**Locating a specified bulk modulus among crystals that contain silicon**

The task is to find which of 12 crystals that contain silicon has a bulk modulus of 176.5 GPa, within 7.0 GPa. The bulk modulus is calculated for one candidate at a time with LDA in VASP 6.6.1. The following table lists the formation energy for each candidate, taken from earlier calculations.

| candidate | formation energy (eV/atom) |
|---|---|
| SiSn (NiAs type) | 0.32 |
| TiMoSi2 (Pmmm) | -0.42 |
| HfMoSi2 (Pmm2) | -0.40 |
| YTaSi2O8 (I-4m2) | -3.39 |
| MgSiO3 (C2/m) | -3.18 |
| W2MoSi6 (C222) | -0.43 |
| TiCoNi2Si2 (Pmc2_1) | -0.67 |
| SiGe (zinc blende) | 0.02 |
| SiGe9 (I-4m2) | 0.01 |
| ScInSi2O7 (C2) | -3.09 |
| Si4GeSn5 (Imm2) | 0.11 |
| RuSi (CsCl type) | -0.69 |

The choice of candidate follows a trend from earlier results for crystals that contain silicon: where the formation energy is higher, the bulk modulus is mostly lower.

The first candidate is SiGe9, with a bulk modulus of 75.1 GPa.

With the value too low, RuSi follows, with a lower formation energy of -0.69 eV/atom. It yields 288.3 GPa.

Linear estimate from the last two results: a formation energy of about -0.32 eV/atom. Nearest candidate left: HfMoSi2, with -0.40 eV/atom, giving 175.0 GPa.

This crystal is the one that was looked for, and the search ends after three runs.